We determine, with PET-OMat-S calculations in UPET, the share of Mg replaced by Zn that brings the lattice parameter a of MgTe (zinc blende) to 6.1694 Å within 0.0200 Å. The available settings are limited to 0, 25, 50, 75 and 100 %.

We start at 50 %, which gives 6.3530 Å. The value is above the target. Since a single run gives no direction, a second run follows at 100 %, with 6.1827 Å. With this result inside the tolerance, the search is complete after two runs.